The question addressed here is which of 15 crystals that contain arsenic has a mean nearest-neighbour distance of 2.616 Å, within 0.010 Å. The mean nearest-neighbour distance is calculated with PBEsol in VASP for one candidate at a time.

The table below lists the candidates together with their mean atomic mass, which is already known.

<table>
<tr><th>candidate</th><th>mean atomic mass (u)</th></tr>
<tr><td>Al4AsP3 (I-42m)</td><td>34.47</td></tr>
<tr><td>Ag6AsPS6 (R3)</td><td>67.53</td></tr>
<tr><td>RbFe2As2 (I4/mmm)</td><td>69.40</td></tr>
<tr><td>In5SbAs2P2 (I-4m2)</td><td>90.77</td></tr>
<tr><td>SrIn2As2 (P6_3/mmc)</td><td>93.42</td></tr>
<tr><td>In8Sb3As2P3 (Pm)</td><td>95.41</td></tr>
<tr><td>BaCoNiAs2 (I-4m2)</td><td>80.96</td></tr>
<tr><td>Ga5SbAs2N2 (P1)</td><td>64.82</td></tr>
<tr><td>Al5As4P (Imm2)</td><td>46.56</td></tr>
<tr><td>GaTlAsP (Pmm2)</td><td>95.00</td></tr>
<tr><td>AlIn2Sb2As (Imm2)</td><td>95.84</td></tr>
<tr><td>AlGaIn2As2P2 (Fmm2)</td><td>67.27</td></tr>
<tr><td>NiPt3As8 (R-3)</td><td>103.61</td></tr>
<tr><td>ZnSnAsP (P3m1)</td><td>72.50</td></tr>
<tr><td>BaCo2As2 (I4/mmm)</td><td>81.01</td></tr>
</table>

For crystals that contain arsenic, earlier results indicate that a higher mean atomic mass mostly comes with a larger mean nearest-neighbour distance. This relation is used to direct the search.

Starting with SrIn2As2, the calculation gives a mean nearest-neighbour distance of 2.791 Å.

Since this is too high, a crystal with a lower mean atomic mass is taken next: ZnSnAsP, with a mean atomic mass of 72.50 u, which gives 2.450 Å.

A linear estimate based on the last two results suggests a mean atomic mass of about 82.68 u. Of the remaining crystals, BaCo2As2 (81.01 u) lies nearest to this, and its result is 2.509 Å.

With the value too low, the next choice is In5SbAs2P2, which has a higher mean atomic mass of 90.77 u and gives 2.615 Å.

The search therefore ends with this crystal, which matches the target of 2.616 Å after four runs.